Calculations with PBE in CP2K serve to determine the biaxial strain in the (010) plane at which ZrTi3Si3Ge (Pm) reaches an in-plane stress of -4.279 GPa, within 0.400 GPa. The accessible settings are limited to -1.5, -0.75, +0.75 and +1.5 %, and no intermediate values can be run.

A first run at +1.5 % yields 3.530 GPa. At this stage the value is too high. Given that more stretching needs more tensile stress, +0.75 % is the setting to try next, and it gives 1.826 GPa. Drawing a straight line through the last two results points to about -1.94 %. At -1.5 %, the nearest setting available, the result is -4.064 GPa. That result lies within the tolerance, so the search stops here after three runs.